The question addressed here is which of 10 crystals of space group R3m has a Young's modulus of 177.5 GPa, within 10.0 GPa. The Young's modulus is calculated for one candidate at a time with PET-OMat-S in UPET. Previous calculations have established the volume per atom of each candidate, and these values are summarized in the table.

```json
[
  {"candidate": "ZrTiVC2", "volume per atom (Å³)": 12.6},
  {"candidate": "Si3Ge", "volume per atom (Å³)": 21.1},
  {"candidate": "Ti4MoCN4", "volume per atom (Å³)": 9.8},
  {"candidate": "Ti2AlNi2Sb", "volume per atom (Å³)": 16.5},
  {"candidate": "V2Ni9W", "volume per atom (Å³)": 11.5},
  {"candidate": "Si6SnC7", "volume per atom (Å³)": 11.3},
  {"candidate": "Mg2AsI", "volume per atom (Å³)": 33.1},
  {"candidate": "NaTiNCl", "volume per atom (Å³)": 15.2},
  {"candidate": "Be3CdSeS3", "volume per atom (Å³)": 17.6},
  {"candidate": "GaAlAs2", "volume per atom (Å³)": 23.7}
]
```

For crystals of space group R3m, the Young's modulus has been found in most cases to decrease as the volume per atom increases, which informs the selection of the next candidate. The search begins with V2Ni9W, for which the calculation gives 225.5 GPa. Since the value exceeds the target, the search turns to a crystal with a larger volume per atom, namely NaTiNCl (15.2 Å³). The result is 95.3 GPa. The last two results, taken along a straight line, suggest a volume per atom near 12.9 Å³. Among those not yet calculated, ZrTiVC2 comes closest at 12.6 Å³. Its result is 177.1 GPa. Accordingly, this is the crystal sought, and no further candidates need to be examined.